The aim is to find the strain along [11-20] under uniaxial stress at which the volume per atom of NaBiS2 (R-3m) reaches 24.30 Å³, to within 0.02 Å³. Calculations with PET-MAD-S 1.6 in UPET 0.3.1 are used for this. Calculations are restricted to 0, +1, +2 and +3 %, with no values in between.

The search starts at +1 %, which gives 24.09 Å³.

Because stretching a crystal usually gives it more volume, a value that is too low points towards +2 %. That setting yields 24.20 Å³.

From the last two runs, a linear estimate places the target at roughly +2.9 %. The run at +3 %, the nearest setting, yields 24.31 Å³.

This is within the tolerance, so the search ends.